# Searching point defects in crystals that contain titanium for a target substitution energy

This part records a search among 10 point defects in crystals that contain titanium for a substitution energy of 1.0 eV, within 0.2 eV. Each candidate was calculated on its own with r2SCAN in the unnamed plane-wave code.

Here are the candidates with their distance to the site's neighbours, as found in earlier calculations:

\begin{tabular}{lrrr}
\hline
candidate & crystal structure & defect & mean distance to neighbours (Å) \\
\hline
TiSiGe & F222 & Sn-doped, cell of 36 atoms & 2.8228 \\
Ti2Cu & I4/mmm & Zr-doped, cell of 27 atoms & 2.8943 \\
Zr2HfTiN4 & P2/m & Mo-doped, cell of 32 atoms & 2.2875 \\
TiPd3 & P6\_3/mmc & Nb-doped, cell of 48 atoms & 2.7597 \\
Ba2ZrTiO6 & Pmm2 & In-doped, cell of 40 atoms & 2.1638 \\
TiAl10Mo & R-3 & Ge-doped, cell of 48 atoms & 2.8129 \\
TiRu & CsCl type & Fe-doped, cell of 32 atoms & 2.6260 \\
Ti3Ta3Al2C4 & P-3m1 & Nb-doped, cell of 48 atoms & 2.2418 \\
Ti5Al2C3 & R-3m & Ge-doped, cell of 40 atoms & 2.9565 \\
Sr3Ti2O7 & I4/mmm & Se-doped, cell of 48 atoms & 2.4102 \\
\hline
\end{tabular}

Among point defects in crystals that contain titanium, the earlier calculations mostly pair a larger distance to the site's neighbours with a lower substitution energy. I applied this rule only to point defects in crystals that contain titanium when choosing the next candidate. I started with Ge-doped Ti5Al2C3, whose substitution energy came out as -0.5 eV. Too low. I picked Nb-doped TiPd3 next, with a smaller distance to the site's neighbours of 2.7597 Å, and obtained 1.1 eV. This crystal is the one I was looking for, so the search ends here.